I want to find which of the 14 crystals of space group Cm reaches a density of 3.3 g/cm³, within 0.2 g/cm³. To answer this I calculate one candidate at a time with PET-OMat-S in UPET.

The mean atomic mass of each candidate is known in advance, as listed here.

| candidate | mean atomic mass (u) |
|---|---|
| CaGaTlN2 | 68 |
| ScAl2GaIn2N6 | 40 |
| In4Te2SeS | 103 |
| AlB3AsN3 | 22 |
| TaVH | 78 |
| TaNb3AsP3 | 78 |
| AlGa5P6 | 47 |
| Zn3Cd3TeSe3S2 | 80 |
| NbAsI | 98 |
| In2B5Sb5P2 | 68 |
| Ti2NbAl8 | 37 |
| Sc2FeBiO6 | 45 |
| Mn2TeS | 67 |
| ZnBe2CdTe4 | 88 |

Earlier results for crystals of space group Cm show that those with a higher mean atomic mass mostly have a higher density. I used this to guide the choice. The first calculation, for Ti2NbAl8, gives a density of 3.8 g/cm³. Since the result is above the target, I picked a crystal with a lower mean atomic mass: AlB3AsN3, at 22 u. It gives 3.4 g/cm³. AlB3AsN3 reaches 3.4 g/cm³, close enough to 3.3 g/cm³, and ends the search.